This part of the report searches for the shear strain between [100] and [010] that gives BaS2 (C2/c) a band gap of 1.78 eV, within 0.01 eV, based on calculations with r2SCAN in Quantum ESPRESSO 7.5. All calculations were done on structures that had previously been relaxed with PBE. Only the settings 0, +2.25, +4.5 and +6.75 % were available for the runs.

The first run, at +2.25 %, gives 1.81 eV.

As the value so far is too high and one run gives no direction, a second calculation at 0 % was carried out, with the result 1.84 eV.

A linear estimate from the last two runs puts the target near +4.5 %, so I chose the nearest available setting, +4.5 %, where the result is 1.78 eV.

This is close enough to the target of 1.78 eV, so the search ended after three runs.